This search asks which biaxial strain in the (001) plane gives NiCu9Pt2 (Cmmm) a density of 11.233 g/cm³, to within 0.009 g/cm³. Each step is a PET-OMat-S calculation in UPET. Each candidate setting must come from this list: 0, +1.5, +3 and +4.5 %.

We start at 0 % and obtain 11.371 g/cm³.

The current value is too high. It is known that stretching a crystal usually lowers its density, so the search shifts to +3 % and finds 11.229 g/cm³.

This one is within the tolerance, and the search finishes.